One of 13 crystals that contain germanium is wanted with a minimum direct gap of 2.80 eV, within 0.20 eV. Candidates are calculated one at a time with PW91, using SIESTA. For every candidate, the mean nearest-neighbour distance is known from previous calculations, as the following table shows.

```
candidate         structure  mean nearest-neighbour distance (Å)
Hf3GeO8                Pmmm                                 2.04
SiGe               wurtzite                                 2.43
GeO2               P6_3/mmc                                 1.75
SiGe                     Cm                                 2.42
Si2GeCO8                 C2                                 1.56
ZrSi2GeO8                C2                                 1.69
Si2GeO6                C222                                 1.65
HfGeO4                P-6m2                                 1.81
WGeO5                  I4mm                                 1.84
Si3GeO8                 P-4                                 1.66
Si2GeSnO8                P1                                 1.71
CsGeCl3    cubic perovskite                                 2.89
Si3Ge5                P-43m                                 2.45
```

In earlier calculations on crystals that contain germanium, a larger mean nearest-neighbour distance has mostly been accompanied by a smaller minimum direct gap, which gives the search a sensible direction. To start with, Si2GeCO8 is calculated and gives 4.14 eV. That is too high, so the next candidate should have a larger mean nearest-neighbour distance: WGeO5, with 1.84 Å. It gives 1.84 eV. A straight line through the last two results puts the target at a mean nearest-neighbour distance of about 1.72 Å. Of the crystals left, Si2GeSnO8 comes closest with 1.71 Å, and it gives 2.74 eV. With that, the target of 2.80 eV is met within the tolerance, and the search has found its crystal after three runs.